At which share of S replaced by Te does the density of PbS (rock salt) attain 7.656 g/cm³, within a tolerance of 0.020 g/cm³? This question is addressed by PET-MAD-S 1.6 calculations in UPET 0.3.1. The set of settings at which runs were possible comprises 0, 25, 50, 75 and 100 % and no others.

The first run, at 0 %, gives 7.416 g/cm³. A result that is too low at the outermost setting leaves only one direction open. The subsequent run therefore used 25 %, for which the value was 7.535 g/cm³. From a linear estimate through the last two points, the target is expected near 50 %. We therefore run at 50 %, the closest available setting, and obtain 7.654 g/cm³. With this result inside the tolerance, the search is complete after three runs in total.